There are 10 crystals that contain chromium to choose from. We look for one with a minimum direct gap of 2.5 eV, within 0.1 eV. The minimum direct gap is calculated with r2SCAN in GPAW 26.7.0, one candidate at a time. The atomic positions and cells had already been relaxed with PBEsol. The table below lists the candidates with their known mean atomic mass.

```
candidate,structure,mean atomic mass (u)
MgCr2O4,I4_1/amd,27.5
K3NaCr2O8,P-3m1,26.6
CrSi2,P6_222,36.1
CaCrO4,I4_1/amd,26.0
Mg2CrWO8,Amm2,34.4
CrSi2,P6_422,36.1
K3LiCr2O8,P-3m1,25.4
K3Cr2CuO8,P-3m1,29.5
K3Cr2AgO8,P-3m1,32.7
Mg2CrMoO8,Amm2,27.0
```

Earlier results for crystals that contain chromium show a trend. Those with a higher mean atomic mass mostly have a smaller minimum direct gap. We use this to choose the next candidate.

K3NaCr2O8 is calculated first. Its minimum direct gap is 3.3 eV.

This is too high. So we pick a crystal with a higher mean atomic mass: K3Cr2CuO8, with 29.5 u. It gives 1.2 eV.

By a straight line through the last two results, we need a mean atomic mass of about 27.7 u. MgCr2O4 has 27.5 u, the nearest value left. Its result is 2.6 eV.

The value agrees with 2.5 eV within the tolerance. So this crystal is the one we wanted.